The question is: what strain along [010] under uniaxial stress brings the volume per atom of Ti3Co2Si3 (Cmcm) to 13.199 Å³, to within 0.010 Å³? The calculations use PBEsol in VASP. For this question, the set of allowed settings is fixed: -2.4, -1.2, 0, +1.2 and +2.4 %.

We start at 0 %. The result is 13.257 Å³.

At this point the result is too high. It is known that stretching a crystal usually gives it more volume. Applying this, the next setting is −1.2 %, and the run gives 13.195 Å³.

This lies within the tolerance around the target, and the search is complete after two runs.

Exactly 13.199 Å³ would lie at about −1.12 %, by interpolation between the runs.